We want to find the biaxial strain in the (0001) plane at which PtRu (R-3m) has a density of 17.051 g/cm³, allowing a tolerance of 0.020 g/cm³. The calculations use TPSS in VASP. The calculations are restricted to the following settings: -0.5, 0, +0.5 and +1 %.

A first calculation at +0.5 % gives a value of 16.932 g/cm³.

With the value too low, the choice of the next setting follows from the fact that stretching a crystal usually lowers its density. Accordingly, -0.5 % is tried next, and it yields 17.166 g/cm³.

A straight line through the last two runs reaches the target at about -0.01 %. The nearest available setting is 0 %, which gives 17.050 g/cm³.

This is within the tolerance of the target, so the search ends here.